### A search of crystals of space group P3m1 by density

This section searches 11 crystals of space group P3m1 for one with a density of 5.712 g/cm³. A deviation of 0.200 g/cm³ is allowed. Each candidate is calculated separately with PBE+D3(BJ) in VASP.

The mean atomic mass does not need to be calculated. The table lists it for every candidate.

| candidate | mean atomic mass (u) |
|---|---|
| W4TeS7 | 90.62 |
| VMo3Se3S5 | 61.33 |
| ZrPCl | 52.55 |
| VRe3Se3S5 | 83.90 |
| AlGaPN | 35.42 |
| NbSnTe2Se2 | 104.13 |
| InAgBr4 | 90.38 |
| HfPtTeSe3 | 123.01 |
| Hf2TaSeS5 | 86.36 |
| NbReW2S8 | 75.27 |
| W2Sn2Se5S3 | 91.34 |

Earlier results for crystals of space group P3m1 show a trend. Those with a higher mean atomic mass mostly have a higher density. We use this to guide the choice. The search begins with HfPtTeSe3. Its density is 8.635 g/cm³. This result is too high. So the next candidate should have a lower mean atomic mass. I chose VRe3Se3S5, with a mean atomic mass of 83.90 u. It gives 8.005 g/cm³. This is too high. The next choice is ZrPCl, which has a lower mean atomic mass of 52.55 u. Its result is 3.807 g/cm³. Following a linear estimate, the target should lie at a mean atomic mass of about 66.78 u. No remaining crystal is closer to this than VMo3Se3S5, at 61.33 u. Its result is 5.663 g/cm³. This crystal meets the target. No further candidates need to be checked.